# Crystals that contain cadmium: which one has the wanted volume per atom

The question is which of 14 crystals that contain cadmium has a volume per atom of 24.2 Å³, within 0.9 Å³. The volume per atom is calculated with PBE in VASP 6.6.1, one candidate at a time. Below is the mean atomic mass of each candidate, known before the search.

| candidate | structure | mean atomic mass (u) |
|---|---|---|
| Cd2TeSe | P4/nmm | 108 |
| Zn3CdO4 | Pm | 47 |
| CdPb2Te2Se | I4mm | 143 |
| Sr2CdReO6 | Fm-3m | 57 |
| Cd3Ag3Sn2 | Pmm2 | 112 |
| MgCd2Te3 | I-4m2 | 105 |
| Cd5HgTe6 | P3m1 | 127 |
| MgCd3Se2S2 | Cmm2 | 73 |
| MgCd4O5 | R3m | 55 |
| Cd4TeSe2S | Cm | 96 |
| InCd3 | R-3m | 113 |
| ZnCdSeS | I2_12_12_1 | 72 |
| HgCdTe2 | R3m | 142 |
| Li2CdSiS4 | I-4 | 35 |

Among crystals that contain cadmium, a higher mean atomic mass usually goes with a larger volume per atom. The search uses this to pick the next candidate.

Candidate one is Cd5HgTe6. Its calculated volume per atom is 36.5 Å³.

The value exceeds the target. The search moves to a lower mean atomic mass. ZnCdSeS has 72 u and gives 24.7 Å³.

This crystal meets the target. No further candidates were checked.